Finding the biaxial strain in the (001) plane at which CsAgAuCl3 (Ama2) reaches a target mean nearest-neighbour distance

Target: a mean nearest-neighbour distance of 2.675 Å for CsAgAuCl3 (Ama2), with a tolerance of 0.001 Å. We vary the biaxial strain in the (001) plane and calculate each case with PBE in the unnamed plane-wave code. Only 0, +1.2, +2.4 and +3.6 % are possible settings for a run here.

The first run, at 0 %, gives 2.662 Å. The current value is too low, and stretching a crystal usually moves its atoms apart. So the next run uses +1.2 %. The result is 2.667 Å. A straight line through the last two runs reaches the target at about +3.1 %. The nearest available setting is +3.6 %, and it gives 2.676 Å. That lands within the tolerance around the target 2.675 Å, and we stop.